From 11 films that contain gallium, a crystal with a band gap of 1.3 eV, within 0.1 eV, is to be found. Candidates are calculated singly with PBEsol in the unnamed code. For each candidate, the mean nearest-neighbour distance from previous calculations is shown in the table below.

| candidate | crystal structure | film | mean nearest-neighbour distance (Å) |
|---|---|---|---|
| TaGaO4(110) | I4_1/amd | 9.1 Å | 1.87 |
| Al4GaSb5(100) | Imm2 | 8.7 Å | 2.65 |
| Ga2O3(010) | Pbcn | 5.0 Å | 1.88 |
| Ga5AsP3N(100) | Imm2 | 7.5 Å | 2.22 |
| Ga2Au(111) | antifluorite | 10.5 Å | 2.63 |
| Ga3Au2Sn(111) | – | 14 Å, Sn at the surface | 2.65 |
| ZnGaCuIr(100) | I-4m2 | 9.5 Å | 2.54 |
| Ga2InP3(10-10) | P6_3mc | 6.8 Å | 2.35 |
| AlGaO3(010) | Cc | 8.4 Å | 1.73 |
| ZnGaAu(10-10) | P-62m | 18.8 Å | 2.64 |
| AlGaAsP(010) | Cm | 5.9 Å | 2.37 |

Earlier results for films that contain gallium show that those with a larger mean nearest-neighbour distance mostly have a smaller band gap. This is used to guide the choice of candidates. A band gap of 0.3 eV is obtained for AlGaAsP(010), the first candidate. Since the value is too low, Ga5AsP3N(100) is calculated next for its smaller mean nearest-neighbour distance of 2.22 Å. The result is 0.4 eV. This is too low, so a crystal with a smaller mean nearest-neighbour distance is taken next: Ga2O3(010), with 1.88 Å. It gives 1.3 eV. The search among the crystals ends here, since this one fulfils the condition.